Finding the biaxial strain in the (11-20) plane at which Al4C3 (R-3m) reaches a target minimum direct gap

The aim is the biaxial strain in the (11-20) plane that brings the minimum direct gap of Al4C3 (R-3m) to 2.0 eV, within 0.1 eV. Calculations with r2SCAN in VASP answer this. Before the calculations, each structure was relaxed with PBE. Calculations are available only at 0, +1.2, +2.4 and +3.6 %.

We start at 0 %, which gives 2.4 eV. With the first run at an end of the range and its value too high, the remaining candidates all lie on one side. +1.2 % comes next and yields 2.3 eV. Continuing in the same direction to +3.6 % gives 2.0 eV, as the last step was not large enough. This meets the target within tolerance, which ends the search.